Finding the biaxial strain in the (0001) plane that gives Al2NiAg (R3m) a target in-plane stress

Runs with PBE in VASP are used to find the biaxial strain in the (0001) plane at which the in-plane stress of Al2NiAg (R3m) equals 2.571 GPa within 0.600 GPa. Calculations are available only at the following settings: -3, -1.5, +1.5 and +3 %.

A first calculation at -3 % yields -6.846 GPa. The value so far is too low. Since more stretching needs more tensile stress, the next run moves to -1.5 %, which gives -3.154 GPa. The linear estimate from the last two runs is about +0.8 %. We take +1.5 %, the nearest setting available, and obtain 2.448 GPa. Here the result meets the tolerance, and the search ends.